The question addressed here is which share of Se replaced by Te yields a lattice parameter b of 3.7990 Å for Hf2Sn2Se5S3 (Pm), within 0.0050 Å. It is answered by PBE+D3(BJ) calculations in VASP. Runs can be carried out at 0, 20, 60, 80 and 100 % and at no other settings.

A first run at 60 % gives 3.7288 Å. A second run is required because the first value lies below the target and a single point does not indicate the direction. At 80 %, 3.7639 Å is obtained.

The last two runs define a straight line that meets the target near 100 %. The closest setting that can be used is 100 %, which gives 3.7975 Å. This result meets the target within the tolerance. The search was accordingly concluded, three runs having been made in all.